One at a time, 10 crystals that contain gallium are calculated with LDA in SIESTA until one has a band gap of 1.248 eV, within 0.100 eV.

From earlier calculations, the candidates have the following values of formation energy.

| candidate | structure | formation energy (eV/atom) |
|---|---|---|
| NaGaTe2 | I-42d | -0.544 |
| Al3Ga3Sb4As2 | C222 | -0.208 |
| AgGaS2 | P-6m2 | -0.171 |
| Zn2Ga2Te5 | P-3m1 | -0.173 |
| Zn2Ga2Se5 | P-3m1 | -0.464 |
| YGa2InO6 | R3 | -2.550 |
| Al5GaN6 | P3m1 | -1.757 |
| GaIn2Sb2As | Imm2 | -0.113 |
| Al2Ga2InN5 | Cm | -1.182 |
| MnGaSe2I | P2/m | -0.195 |

Among crystals that contain gallium, a higher formation energy has mostly gone with a smaller band gap in earlier results. The search uses this as a guide, within crystals that contain gallium.

1. Zn2Ga2Se5 is calculated first and gives 0.000 eV.
2. Below the target, so the search moves to a lower formation energy. Al2Ga2InN5, with -1.182 eV/atom, gives 1.979 eV.
3. That is too high, so next comes a crystal with a higher formation energy: NaGaTe2, at -0.544 eV/atom. It gives 1.435 eV.

The search has come to an end with no match for 1.248 eV. Judging by the results and the rule behind the search, the formation energy ought to be between -0.544 eV/atom and -0.464 eV/atom. None of the untried candidates sits in that band. Of those tried, NaGaTe2 was nearest, with 1.435 eV.